# Which pressure gives Ga6In2Te3Se5 (P3m1) the mean nearest-neighbour distance we want

This search looks for the pressure that gives Ga6In2Te3Se5 (P3m1) a mean nearest-neighbour distance of 2.509 Å, within 0.001 Å. All runs use r2SCAN+D3(BJ) in GPAW. The available settings are 0, 0.5, 1 and 2 GPa, and no others can be run.

At 0 GPa, the first calculation gives 2.530 Å. So far the result is too high. The physics helps here: pressure usually brings the atoms closer together. Following that, we go to 0.5 GPa, which gives 2.525 Å. Drawing a straight line through the last two results puts the target near 2.10 GPa. We run the closest setting, 2 GPa, and get 2.509 Å. That lands within the tolerance, so we are done after three runs.